At which pressure does the lattice parameter c of Li2TaNbO6 (R3) come to 13.71 Å, within a tolerance of 0.01 Å? Calculations with PBEsol, carried out in VASP 6.6.1, are used to answer this. Runs were possible at 0, 1.5, 3, 4.5 and 6 GPa only, and the discussion below is confined to these settings.

As a starting point, the calculation at 4.5 GPa gives 13.68 Å. At 3 GPa, the calculation gives 13.71 Å. This setting was selected because the preceding value was too low and because pressure usually shortens the lattice parameters. This lies within the tolerance, and the search therefore ends after two runs.